## Finding the strain along [010] under uniaxial stress at which Ga2O3 (C2/m) reaches a set volume per atom

Question: at which strain along [010] under uniaxial stress does the volume per atom of Ga2O3 (C2/m) reach 11.238 Å³, within 0.010 Å³? I answer it with GFN1-xTB calculations in tblite. I can only run the calculations at 0, +1.2, +2.4 and +3.6 %.

Run 1, at 0 %, gives 11.182 Å³.
The value so far is too low. Since stretching a crystal usually gives it more volume, I moved to +1.2 %, which gives 11.240 Å³.
Close enough to 11.238 Å³. I stop the search after two runs.
For exactly 11.238 Å³, interpolation between the runs gives a setting of about +1.16 %.